To find the pressure at which BaZrAl2O6 (P4/mmm) has a lattice parameter a of 3.781 Å (within 0.003 Å), I ran a series of MACE-MPA-0 calculations with MACE. We can run the calculation at 0, 2.5, 5 and 10 GPa and at no other setting.

A first calculation at 2.5 GPa comes out at 3.774 Å.
At this point the result is too low. We know that pressure usually shortens the lattice parameters, so the search moves to 0 GPa, and that run gives 3.791 Å.
No available setting hits the target. The neighbouring settings 0 GPa and 2.5 GPa bracket 3.781 Å, yet both miss it by more than the tolerance, with 2.5 GPa coming closest at 3.774 Å. Interpolating linearly between them puts the target at roughly 1.5 GPa.